The target is a band gap of 1.61 eV for TaAlPb2O6 (P4/mmm), with a tolerance of 0.01 eV, and the setting to be varied is the biaxial strain in the (001) plane. The calculations are done with PBEsol in FLEUR MaX-R8.1. Structural relaxation had been carried out with PBE before the properties were calculated. For this question, the available settings are -1, -0.5, 0, +0.5 and +1 %. Runs at any setting in between cannot be made.

At -0.5 %, the first run gives a value of 1.56 eV.

This is too low, and a single run does not show which way the setting should move, so a second run is made at -1 %. It gives 1.61 eV. This result lies close enough to the target, so no further runs are needed.